The biaxial strain in the (100) plane is sought at which the density of TiMoSi2Ge2 (C2) comes to 6.38 g/cm³ (tolerance 0.02 g/cm³). Method: PET-OMat-S in UPET 0.3.1. Runs are possible only at -1.2, 0, +1.2 and +2.4 %.

A first run at 0 % yields 6.49 g/cm³. Value too high. Since stretching a crystal usually lowers its density, next: +1.2 %, giving 6.37 g/cm³. This matches 6.38 g/cm³ within the tolerance. The search ends after two runs.